Finding the biaxial strain in the (001) plane at which Ca2FeCuO4 (P4/mmm) reaches a set volume per atom

Task: set the biaxial strain in the (001) plane so that the volume per atom of Ca2FeCuO4 (P4/mmm) is 12.261 Å³, within 0.030 Å³. Method: PBEsol. Program: GPAW. Only the settings 0, +1.2, +2.4 and +3.6 % can be computed.

First run at 0 %. Result: 11.601 Å³. Result so far: too low. From physics, stretching a crystal usually gives it more volume. The search therefore continues with +1.2 %, which gives 11.819 Å³. Drawing a straight line through the last two results points to about +3.6 %. The next run is at +3.6 %, the nearest possible. It gives 12.274 Å³. This matches 12.261 Å³ within the tolerance. The search stops after three runs.

The table gives every run in sequence.

```
strain (%)	volume per atom (Å³)
0	11.601
1.2	11.819
3.6	12.274
```